**A screen of crystals of three elements for a target maximum zone-centre phonon frequency without LO shift**

Our target is a maximum zone-centre phonon frequency without LO shift of 1670.62 cm⁻¹, within 20.00 cm⁻¹, among 14 crystals of three elements. Candidates are calculated one at a time with PBEsol in VASP. We start from the mean atomic mass, known in advance for all candidates:

```
candidate          mean atomic mass (u)
ScBiH6 (Fm-3m)                       32
NaPF6 (Fm-3m)                        21
TiGaNi2 (Heusler)                    59
Mg3ZnS4 (Pm-3m)                      33
Al2BAs3 (P3m1)                       48
MgHg3O4 (P3m1)                       86
Sr2PdSe3 (Immm)                      86
HfCo3C (Pm-3m)                       73
CaTeO4 (I4_1/a)                      39
CdSnO3 (R-3)                         56
BaAgAs (P-6m2)                      107
LuGaO3 (Cm)                          59
NiCuSn (I4/mmm)                      80
GdYN2 (P4/mmm)                       69
```

For crystals of three elements, earlier results indicate that the maximum zone-centre phonon frequency without LO shift is mostly lower where the mean atomic mass is higher. We rely on this when choosing candidates. We begin with Sr2PdSe3, whose maximum zone-centre phonon frequency without LO shift comes out at 269.06 cm⁻¹. Being below the target, this calls for a candidate with a lower mean atomic mass. ScBiH6, at 32 u, gives 1658.06 cm⁻¹. This is within the tolerance of the target value, so this crystal is the one we were looking for, found after two runs.